Search over pressure for SnSiO4 (Pmmm). Target band gap: 4.382 eV ± 0.090 eV. Method HSE06@PBE, program GPAW. All structures were relaxed with r2SCAN before these calculations. The available settings are 0, 5, 10 and 20 GPa, and no others can be run.

The first calculation, at 5 GPa, returns 3.980 eV. The value is below target. To find the direction, a second run at 20 GPa gives 4.659 eV. A straight line through the last two runs reaches the target near 13.9 GPa. Nearest available setting 10 GPa gives 4.218 eV. Between 10 GPa and 20 GPa there is no further setting, and neither hits 4.382 eV within tolerance. Best result: 10 GPa, at 4.218 eV. Interpolating linearly between the two gives about 13.7 GPa for the target.

The table gives all runs described here, in chronological order.

```
pressure (GPa)  band gap (eV)
5                       3.980
20                      4.659
10                      4.218
```